### Minimum direct gap target across films with (11-20) faces that contain sulfur

This search looks for a crystal among 15 films with (11-20) faces that contain sulfur whose minimum direct gap comes to 1.820 eV, to within 0.060 eV. Each is calculated in turn with PBE in Quantum ESPRESSO.

Mean nearest-neighbour distance of the candidates, from earlier calculations:

| candidate | crystal structure | film | mean nearest-neighbour distance (Å) |
|---|---|---|---|
| Zn3Se2S(11-20) | P3m1 | 4.0 Å | 2.337 |
| Zn5TeSe2S2(11-20) | R3m | 4.0 Å | 2.342 |
| ScTlS2(11-20) | P6_3/mmc | 7.6 Å | 2.615 |
| ZnCd2SeS2(11-20) | P3m1 | 8.3 Å | 2.433 |
| Cd2SeS(11-20) | P3m1 | 6.4 Å | 2.546 |
| ZnS(11-20) | R3m | 3.8 Å | 2.267 |
| Pb2SeS(11-20) | R-3m | 8.6 Å | 2.790 |
| LaCuSO(11-20) | P-6m2 | 6.0 Å | 2.172 |
| Zn5Se2S3(11-20) | R3m | 3.9 Å | 2.305 |
| CdHgSeS(11-20) | R3m | 6.5 Å | 2.557 |
| Cd5Te2Se2S(11-20) | R3m | 6.7 Å | 2.640 |
| Zn2SeS(11-20) | P3m1 | 5.9 Å | 2.333 |
| Zn2Hg2SeS3(11-20) | P3m1 | 6.1 Å | 2.389 |
| La2SO2(11-20) | P-3m1 | 10.2 Å | 2.458 |
| MgZn4Se4S(11-20) | R3m | 4.0 Å | 2.375 |

Earlier results on films with (11-20) faces that contain sulfur show a trend: where mean nearest-neighbour distance is larger, minimum direct gap is mostly smaller. Candidates are chosen with this in mind. The first crystal calculated is LaCuSO(11-20), with a minimum direct gap of 2.319 eV. This is too high, so a crystal with a larger mean nearest-neighbour distance comes next: Zn5Se2S3(11-20), whose mean nearest-neighbour distance is 2.305 Å. It gives 2.770 eV. Zn5Se2S3(11-20) moves away from the target despite its mean nearest-neighbour distance. The rule of thumb is only rough. Result too high. Next candidate CdHgSeS(11-20), mean nearest-neighbour distance 2.557 Å, larger than before. Result 1.146 eV. The last two points, joined by a straight line, reach the target at mean nearest-neighbour distance ≈ 2.452 Å. Next La2SO2(11-20) (2.458 Å): 2.555 eV. Line through the last two results: mean nearest-neighbour distance ≈ 2.510 Å. Nearest candidate left is Cd2SeS(11-20) at 2.546 Å. It gives 1.814 eV. This crystal is the one the search was looking for.